A crystal with an effective electron mass of 0.427 mₑ, to within 0.010 mₑ, is to be found among 14 crystals that contain cadmium. Each candidate is calculated in turn with r2SCAN in VASP. Prior to these calculations, all structures were relaxed with PBE. The band gap of each candidate, known from earlier calculations, is listed in the following table.

```
candidate             band gap (eV)
Cd5SeS4 (R3m)                 1.105
Zn2Cd3SeS4 (R3m)              1.064
Zn4CdS5 (I-4m2)               2.198
Mg6ZnCdO8 (C2/m)              3.212
Mg2Cd2SeS3 (Cmmm)             0.488
Mg3Zn3Cd2O8 (P3m1)            1.056
ZnCd3Se2S2 (Pm)               1.088
MgZn2CdTe2Se2 (Cmm2)          1.365
Zn3CdSe4 (Amm2)               1.356
Zn3CdO4 (P-43m)               0.687
CdNiSi2O6 (C2/c)              2.680
K3Cd2Cl7 (I4/mmm)             3.121
ZnCdSe2 (P3m1)                1.151
CdSO4 (Pmn2_1)                3.690
```

A trend known from earlier results for crystals that contain cadmium was used: a larger band gap mostly goes with a larger effective electron mass. Zn2Cd3SeS4 is calculated first. An effective electron mass of 0.146 mₑ is obtained. With the result too low, Mg6ZnCdO8 is taken next, as its band gap of 3.212 eV is larger. It gives 0.373 mₑ. Since the value is too low, a candidate with a larger band gap is chosen. CdSO4 (3.690 eV) gives 0.434 mₑ. The target of 0.427 mₑ is matched within the tolerance by this crystal, and the search was closed after three runs.